Biaxial strain in the (110) plane as a means of setting the volume per atom of InAg3 (Cu3Au type)

The following runs, performed with revTPSS in VASP, seek the biaxial strain in the (110) plane that brings the volume per atom of InAg3 (Cu3Au type) to 17.940 Å³, with a tolerance of 0.020 Å³. Calculations are available only at the following settings: 0, +0.5, +1 and +1.5 %.

Starting at 0 %, the value obtained is 17.708 Å³.

So far the result is too low. It is known that stretching a crystal usually gives it more volume. The search therefore moves to +0.5 %, which yields 17.816 Å³.

Linear estimation from the two latest results suggests a setting of about +1.07 %. The nearest one available, +1 %, returns 17.927 Å³.

This value meets the target of 17.940 Å³ within the tolerance, which concludes the search.